Find the biaxial strain in the (001) plane for which the mean nearest-neighbour distance of SiSnTe (P4/nmm) equals 2.988 Å, within 0.002 Å. The calculations use rVV10 and run in the unnamed code. A calculation is possible at 0, +0.8, +1.6 and +2.4 %, but at no other setting.

We start at 0 %. The result is 2.962 Å. The value so far is too low. We know that stretching a crystal usually moves its atoms apart. So the next setting is +0.8 %, on the side this points to. It gives 2.973 Å. A linear estimate from the last two runs gives about +1.89 %. The nearest available setting is +1.6 %. There we get 2.987 Å. The result lies within the tolerance. We are done after three runs.